A search is made among 12 films that contain indium for a surface energy of 0.58 J/m², within 0.03 J/m². One candidate at a time is calculated, with MACE-MPA-0 in MACE. Known mean nearest-neighbour distance of the candidates, from previous calculations:

| candidate | crystal structure | film | mean nearest-neighbour distance (Å) |
|---|---|---|---|
| Al5InAs3P3(010) | Cm | 12.0 Å | 2.399 |
| In3Pd2(11-20) | P-3m1 | 9.1 Å | 2.754 |
| Ga3In2Sb5(100) | Imm2 | 6.7 Å | 2.689 |
| YAl2InN4(11-20) | P3m1 | 8.5 Å | 1.948 |
| Mg4InSb(11-20) | R-3m | 7.1 Å | 2.897 |
| Sc3In2N5(010) | Immm | 4.6 Å | 2.232 |
| In2Pd(010) | I4/mmm | 3.7 Å | 2.799 |
| Sc2GaInO6(10-10) | P-3m1 | 11.7 Å | 2.042 |
| InBiO3(11-20) | R3c | 11.7 Å | 2.160 |
| In2SbAs(100) | Pmn2_1 | 9.1 Å | 2.704 |
| In2O3(0001) | R-3c | 7.4 Å | 2.092 |
| AlGaInAs3(010) | Imm2 | 8.2 Å | 2.502 |

The choice was guided by earlier results for films that contain indium: where the mean nearest-neighbour distance is larger, the surface energy is mostly lower.

A first calculation, for In2O3(0001), gives 1.07 J/m².

The result is too high, so a crystal with a larger mean nearest-neighbour distance is taken next: In2Pd(010), with 2.799 Å. It gives 0.59 J/m².

This crystal is the one sought, and the search ends.